# Solving for the biaxial strain in the (0001) plane at which NbVC2 (P-6m2) reaches a target density

The target is a density of 7.055 g/cm³ for NbVC2 (P-6m2), within 0.010 g/cm³. The setting to vary is the biaxial strain in the (0001) plane. Each run uses PET-OMat-S in UPET. Only the following settings can be computed: -3, -2, -1 and 0 %.

The search begins at 0 %. This gives 6.837 g/cm³. The value so far is too low. We know that stretching a crystal usually lowers its density. The next setting is therefore -1 %. It gives 6.890 g/cm³. The direction was right, the step too short. We go on to -2 %. The value is 6.972 g/cm³. A straight line through the last two runs reaches the target at about -3.0 %. The nearest available setting is -3 %. It gives 7.061 g/cm³. This is close enough. The search is complete after four runs.